The basal-plane lattice thermal conductivity at 300 K of BP (wurtzite) is to be brought to 502 W/(m K), within 6 W/(m K), by choosing the pressure. Calculations use PET-OMat-S+D3(BJ) in UPET. Only the settings 0, 1.5, 3 and 6 GPa are available for calculation.

Starting at 0 GPa, the result is 444 W/(m K).

At the starting setting, which lies at one end of the range, the value came out too low. All remaining candidates lie on one side of this setting. Of these, 3 GPa was run next. Its result is 499 W/(m K). This is within the tolerance. The search is complete.